**Selecting from crystals that contain lead by formation energy**

Calculations with SevenNet-l3i5 in SevenNet 0.13.0 are used to find which of 12 crystals that contain lead has a formation energy of −1.87 eV/atom to within 0.07 eV/atom, treating one candidate at a time.

The volume per atom of each candidate is known from earlier calculations and is listed below.

```
candidate                  volume per atom (Å³)
CdPb5Se2S4 (C2/m)                          27.0
SrCaPb2S6 (I-42m)                          28.0
Ge2SnPb (Pmn2_1)                           31.2
Pb5TeS4 (I4/m)                             28.7
Ca2TiPbO6 (Amm2)                           14.3
PbSbO3 (cubic perovskite)                  14.9
NbPbO3 (cubic perovskite)                  14.0
TiAl2PbO6 (P4/mmm)                         10.1
Sn2Pb2N3F3 (Pmmm)                          15.1
ZrSnPb2O6 (Pmm2)                           14.7
BaSrPb2O6 (Imm2)                           16.0
Pb2SO5 (C2/m)                              16.5
```

In earlier results for crystals that contain lead, the formation energies and volumes per atom mostly rise together: a larger volume per atom goes with a higher formation energy. The search draws on this. The first candidate is TiAl2PbO6, with a calculated formation energy of −2.18 eV/atom. Because the result lies below the target, the choice falls on a crystal with a larger volume per atom, namely Ca2TiPbO6 (14.3 Å³). The calculated value is −2.31 eV/atom. The value for Ca2TiPbO6 lies further from the target than before, although the rule of thumb suggested otherwise. Factors other than the volume per atom therefore play a role. The search is continued. Since the value falls short of the target, the next candidate should have a larger volume per atom. The calculation for Pb2SO5, whose volume per atom is 16.5 Å³, gives −1.40 eV/atom. A linear estimate through the last two points indicates a volume per atom of about 15.4 Å³ for the target. The remaining candidate nearest to this is Sn2Pb2N3F3, at 15.1 Å³, which gives −0.58 eV/atom. With Sn2Pb2N3F3, the search moved away from the target rather than toward it, in contradiction to the rule of thumb. Evidently more than the volume per atom is involved. The search is carried on from here. Since the value exceeds the target, the next candidate should have a smaller volume per atom. The calculation for ZrSnPb2O6, whose volume per atom is 14.7 Å³, gives −1.90 eV/atom. This crystal is therefore the one sought, and the search ends here.